GaAs (wurtzite): adjusting the shear strain between [0001] and [1-100] to match a given band gap

We want the shear strain between [0001] and [1-100] that brings the band gap of GaAs (wurtzite) to 0.98 eV, with a tolerance of 0.01 eV. To find it, we run calculations with r2SCAN+D4 in VASP at several settings. The available settings are limited to 0, +1.8, +3.6 and +5.4 %.

Our first try is at +5.4 %, and it comes out at 0.92 eV.

We began at one end of the range and got a value below the target. The search can only continue in one direction now. Trying +1.8 % gives 1.02 eV.

A straight line through the last two runs reaches the target at about +3.2 %. The nearest available setting is +3.6 %, and it gives 0.98 eV.

This is within the tolerance, so the search ends here.